At which thickness of a film with (001) faces does the surface energy of Al2O3 (C2/m) reach 1.927 J/m², within 0.030 J/m²? Calculations with rigid-ion Morse in LAMMPS should answer this. The available settings are 5.5, 10.9, 16.4 and 21.9 Å, and no others.

At 16.4 Å, the result is 2.472 J/m².

The value is above the target. To see which way the setting acts, we try 5.5 Å and get 1.908 J/m². That is within the tolerance, so the search stops here.